# Searching among crystals of three elements for a chosen volume per atom

Among 12 crystals of three elements, the task is to identify a crystal whose volume per atom equals 12.94 Å³ within 0.80 Å³. Each candidate in turn is calculated with PBE in VASP.

The known values of the mean atomic mass for the candidates are collected in the following table.

| candidate | mean atomic mass (u) |
|---|---|
| Al5GaSb6 (P31m) | 77.93 |
| La2CdSn (Amm2) | 127.23 |
| CdNiO2 (R-3m) | 50.78 |
| ZrHfS4 (I-4m2) | 66.33 |
| La2Ga7Co (P-4m2) | 82.48 |
| DyCd2Fe4 (I4/mcm) | 87.24 |
| SnSiO4 (I4_1/a) | 35.13 |
| ZrCuHg2 (F-43m) | 138.99 |
| WSnO5 (Pm) | 54.65 |
| Ag2AuBi (F-43m) | 155.42 |
| NdV6Co6 (P6/mmm) | 61.81 |
| Tb6Mn23P (Fm-3m) | 74.94 |

Among crystals of three elements, earlier results show that those with a higher mean atomic mass mostly also have a larger volume per atom. This trend guided the choice of candidates.

Starting with La2CdSn, the calculated volume per atom is 32.48 Å³.

As this is above the target, the next candidate is SnSiO4, whose mean atomic mass of 35.13 u is lower. Its calculation yields 10.14 Å³.

The last two results define a straight line that reaches the target at a mean atomic mass of about 46.67 u. Of the candidates not yet calculated, CdNiO2 (50.78 u) is closest, and its result is 11.36 Å³.

A linear estimate from the two most recent results places the target near a mean atomic mass of 71.05 u. Among the crystals left, Tb6Mn23P, with 74.94 u, is closest and yields 15.62 Å³.

By a linear estimate from the last two runs, the target lies at a mean atomic mass of about 59.74 u. The calculation for the nearest remaining candidate, NdV6Co6 with 61.81 u, gives 13.02 Å³.

With this result the search is complete: this crystal is the one that was looked for, and it took five runs to find it.